At which strain along [111] under uniaxial stress does the mean nearest-neighbour distance of AlIn3P4 (P-43m) come to 2.4284 Å, to within 0.0010 Å? Calculations with PET-MAD-S 1.6 in UPET 0.3.1 are used to find out. Settings other than -3, -2, -1 and 0 % cannot be run.

At 0 %, the calculated value is 2.4508 Å. Given that the present value is too high and that stretching a crystal usually moves its atoms apart, the appropriate next setting is -1 %. It gives 2.4429 Å. A linear estimate from the last two points puts the target near -2.8 %. The run at -3 %, the closest available setting, gives 2.4287 Å. This is within the tolerance, and the search ends.